At which biaxial strain in the (0001) plane does the volume per atom of MoN (P6_3mc) reach 10.21 Å³, within 0.02 Å³? We answer this with PBE calculations in Quantum ESPRESSO. We can only run the calculations at -0.75, 0, +0.75 and +1.5 %.

The first run, at 0 %, gives 10.11 Å³. The current value is too low. From physics, stretching a crystal usually gives it more volume. That points us to +0.75 %, and the run gives 10.21 Å³. That result is close enough to the target of 10.21 Å³, and we stop after two runs.